### Finding the pressure that gives TaAlCu (Amm2) the right lattice parameter b

At what pressure does TaAlCu (Amm2) arrive at a lattice parameter b of 5.023 Å, give or take 0.006 Å? The search below answers this with EAM calculations in LAMMPS. Because runs can only be performed at 0, 2, 4 and 6 GPa, the question comes down to choosing among these settings.

A first calculation at 0 GPa yields 5.041 Å. It is known that pressure usually shortens the lattice parameters. Since the value found so far is too high, the search shifts accordingly to 4 GPa, where the result is 4.984 Å. A straight line through the last two runs reaches the target at about 1.3 GPa. The nearest available setting is 2 GPa, which gives 5.011 Å. In the end no setting hits the mark. The neighbouring settings 0 GPa and 2 GPa give results that bracket the target of 5.023 Å, yet neither falls within the tolerance. The closer of the two is 2 GPa, at 5.011 Å, and a straight line between the two results would reach the target at roughly 1.2 GPa.